For Ca2Cr2O5 (Pbam), the biaxial strain in the (001) plane is sought at which the in-plane stress equals 2.425 GPa to within 0.300 GPa. The runs use PET-OMat-S in UPET. Calculations can be done at -2, -1, +1 and +2 % and at no other setting.

A first calculation at -1 % yields -1.691 GPa. It is known that more stretching needs more tensile stress. With the current value too low, the search continues at +2 %, which yields 2.625 GPa.

This is within the tolerance, and the search ends. Interpolation between the runs places an exact value of 2.425 GPa at about +1.86 %.